At which biaxial strain in the (100) plane does the volume per atom of HfTiN (Cmmm) reach 13.14 Å³, within 0.03 Å³? We answer this with PBEsol calculations in VASP. Only the settings -3, -2, -1 and 0 % are available for runs.

Starting at 0 %, the calculation gives 13.52 Å³. The current result is too high, and stretching a crystal usually gives it more volume. The next run therefore uses -2 % and yields 13.13 Å³. The result matches the target of 13.14 Å³ within the tolerance, and the search stops after two runs.